Mean nearest-neighbour distance across crystals that contain vanadium: locating a target value

The search covers 10 crystals that contain vanadium, looking for a mean nearest-neighbour distance of 2.3640 Å with a tolerance of 0.0300 Å. Each candidate is calculated separately with PBE+D3(BJ) in VASP. Known values of mean atomic mass for the candidates are as follows.

| candidate | structure | mean atomic mass (u) |
|---|---|---|
| VWAs2Cl2 | P-6m2 | 75.9 |
| VBiS4 | P-6m2 | 64.7 |
| VGaGe2 | R3m | 66.5 |
| NbVSn2Se8 | P2/m | 84.4 |
| VBiSe4 | P-6m2 | 96.0 |
| VGaHg4O8 | F222 | 75.1 |
| VBiTe4 | P-6m2 | 128.4 |
| ScVSe2O2 | P-6m2 | 47.6 |
| VSeS | P3m1 | 54.0 |
| VGeBC | R3m | 36.6 |

Among crystals that contain vanadium, a higher mean atomic mass mostly goes with a larger mean nearest-neighbour distance, according to earlier results. The search uses this trend to pick the next candidate.

The search opens with VGaGe2, at 2.7013 Å. Since the result exceeds the target, the next choice is VGeBC, whose mean atomic mass of 36.6 u is lower. It yields 1.9542 Å. A linear estimate from the last two results places the target near a mean atomic mass of 53.0 u. The closest remaining candidate is VSeS (54.0 u), which yields 2.3938 Å. The search therefore ends here, with this crystal as the one sought.